# Which share of Ga replaced by Al gives Ga2CdS4 (I-4) the wanted mean nearest-neighbour distance

To find the share of Ga replaced by Al that gives Ga2CdS4 (I-4) a mean nearest-neighbour distance of 2.3221 Å within 0.0010 Å, I ran r2SCAN calculations in VASP. We can only run the calculations at 0, 25, 50, 75 and 100 %.

Starting at 25 % gives 2.3116 Å. Too low. One point does not tell which way to move, so the next run is at 50 % and gives 2.3020 Å. The last step increased the distance to the target. At 0 %, on the other side, the result is 2.3221 Å. The result is within the tolerance. The search is finished after three runs.

For reference, the full list of runs, oldest first:

```
share replaced (%)  mean nearest-neighbour distance (Å)
25                                               2.3116
50                                               2.3020
0                                                2.3221
```